**Finding the thickness of a film with (11-20) faces at which AlBPN (P3m1) reaches a target ionisation energy**

Using the unnamed code with r2SCAN, we search for the thickness of a film with (11-20) faces that gives AlBPN (P3m1) an ionisation energy of 5.439 eV, accepting any result within 0.020 eV of this value. Runs are available at 6.3, 7.9, 9.5 and 11.1 Å and at no other setting.

We begin at 9.5 Å, where the calculation yields 5.160 eV. The first value is below the target, and to learn which direction to take, we perform a second run at 6.3 Å, where the result is 5.433 eV. That is close enough to the target, so the search stops at this point, having taken two runs.